The goal is a band gap of 0.555 eV for GaCd2CuS4 (I-42m), within 0.006 eV. The setting varied is the biaxial strain in the (100) plane. Calculations use PBE in the unnamed plane-wave code. The available settings are limited to -3.6, -2.4, -1.2 and 0 %.

The starting setting is 0 %. The calculated value there is 0.507 eV. With -1.2 %, the second run gives 0.538 eV. It is chosen because the first run, made at the end of the range, gave a value that is too low. Only one side of the range was left to search. The last two results define a straight line. This line meets the target at about -1.9 %. The next run uses the nearest setting, -2.4 %, and gives 0.569 eV. The target of 0.555 eV lies between the results for -2.4 % and -1.2 %. These two settings are neighbours in the available range. Neither result is within the tolerance. The closest is -2.4 %, with 0.569 eV. A straight line between the two results reaches the target at about -1.9 %.